# Looking among films that contain molybdenum for one with a given density of states near the Fermi level

The search covers 13 films that contain molybdenum, looking for a density of states near the Fermi level of 0.527 states/eV per atom within 0.030 states/eV per atom, and each candidate is calculated individually with PBEsol in VASP.

The candidates and their mean nearest-neighbour distances, as obtained in earlier calculations, are as follows:

| candidate | crystal structure | film | mean nearest-neighbour distance (Å) |
|---|---|---|---|
| NiMoSi(110) | half-Heusler | 9.8 Å | 2.36 |
| TiRuMo2N2(100) | Imm2 | 8.3 Å | 2.04 |
| CrMoCN(11-20) | P3m1 | 7.0 Å | 1.95 |
| TaWMo(010) | Fmm2 | 11.3 Å | 2.71 |
| TaMoN2(11-20) | P3m1 | 4.6 Å | 1.99 |
| Ta2Co9Mo(0001) | R-3m | 12.3 Å | 2.45 |
| Ta2WMo2(100) | C2/m | 19.4 Å | 2.67 |
| MoSi3C4(11-20) | P3m1 | 4.6 Å | 1.84 |
| WMoO4(010) | Cmmm | 7.0 Å | 1.94 |
| NbWMo(11-20) | P3m1 | 4.5 Å | 2.57 |
| TaW2Mo3(010) | Cmm2 | 6.7 Å | 2.68 |
| CrMoP4(100) | – | 7 Å, Mo at the surface | 2.34 |
| V2RuMo(110) | Heusler | 4.2 Å | 2.42 |

Among films that contain molybdenum, earlier results indicate that a larger mean nearest-neighbour distance usually goes with a higher density of states near the Fermi level. That trend is used to guide the search.

First up is V2RuMo(110), with a result of 1.051 states/eV per atom. As the result lies above the target, the search continues with CrMoCN(11-20), where the mean nearest-neighbour distance is smaller at 1.95 Å, and obtains 0.540 states/eV per atom. This is the one we were after, which ends the search after two runs.